Target: mean nearest-neighbour distance of 1.74 Å (tolerance 0.03 Å). Candidates: 8 crystals that contain oxygen. Method: MS2, VASP, one candidate per run.

Mean atomic mass of the candidates, known in advance:

| candidate | mean atomic mass (u) |
|---|---|
| Sr2TiPbO6 (Amm2) | 53 |
| Cs2Y2S3O (Pm) | 69 |
| GeO2 (P6_222) | 35 |
| BaSrSeO (P4/mmm) | 80 |
| Hf2SiSnO8 (P2) | 53 |
| KNbO3 (cubic perovskite) | 36 |
| Sr2ZrHfO6 (C2/m) | 54 |
| Lu2YSc3O9 (P3m1) | 48 |

Earlier results for crystals that contain oxygen show that those with a higher mean atomic mass mostly have a larger mean nearest-neighbour distance. This guides the choice of candidates.

The search starts with Hf2SiSnO8, which gives 1.89 Å. Since the value is above the target, Lu2YSc3O9 is chosen for its lower mean atomic mass (48 u). Result: 2.17 Å. Lu2YSc3O9 does not follow the rule of thumb: its result lies further from the target. Mean atomic mass alone does not determine the outcome. Since the value is above the target, GeO2 is chosen for its lower mean atomic mass (35 u). Result: 1.76 Å. This crystal fits the search, which ends after three runs.